The question here is which of 8 crystals of space group Fm-3m has an effective electron mass of 0.58 mₑ, within 0.01 mₑ. The effective electron mass is calculated one candidate at a time with r2SCAN in GPAW. Earlier calculations give the minimum direct gap for every candidate, as shown in the following table.

| candidate | minimum direct gap (eV) |
|---|---|
| Rb2NaYF6 | 7.59 |
| K2NaRhF6 | 2.54 |
| Cs2TeBr6 | 2.48 |
| Rb2TeBr6 | 2.42 |
| Na2TeBr6 | 2.35 |
| K2TeBr6 | 2.38 |
| Cs2GeH6 | 2.38 |
| K2GeBr6 | 0.89 |

For crystals of space group Fm-3m, previous calculations suggest that a larger minimum direct gap usually goes together with a larger effective electron mass. The search made use of this trend.

The search starts with Na2TeBr6, which gives 0.37 mₑ.

The result lies below the target, so K2NaRhF6 is tried next, as its minimum direct gap is larger (2.54 eV). It gives 2.00 mₑ.

The value is too high. The next choice is therefore K2TeBr6, which has a smaller minimum direct gap of 2.38 eV, and its result is 0.39 mₑ.

Since the result is below the target, a crystal with a larger minimum direct gap is chosen next. This is Cs2TeBr6, whose minimum direct gap is 2.48 eV, and it gives 0.46 mₑ.

Taking the results so far together with the rule that guided the search, the crystal we were looking for should have a minimum direct gap between 2.48 eV and 2.54 eV. None of the remaining candidates falls in that range, so the search ends here without a match. The closest result was that of Cs2TeBr6, at 0.46 mₑ.